**Dependence of the volume per atom of TaWC (C2/m) on the biaxial strain in the (001) plane**

This section determines the biaxial strain in the (001) plane that brings the volume per atom of TaWC (C2/m) to 13.14 Å³, to within 0.02 Å³, using MACE-MPA-0 as implemented in MACE. Calculations are available only at the settings -3.6, -2.4, -1.2 and 0 %.

The first run, at -3.6 %, gives 12.73 Å³. The value so far is too low. Since stretching a crystal usually gives it more volume, the next run used -2.4 %, which gave 12.83 Å³.

The last step went in the right direction but not far enough, so the next run is made further on, at -1.2 %. It gives 12.97 Å³. A straight line fitted to the previous two runs crosses the target at about +0.3 %. The next calculation uses the closest available setting, 0 %, and yields 13.13 Å³. The result falls within the tolerance, which ends the search after four runs.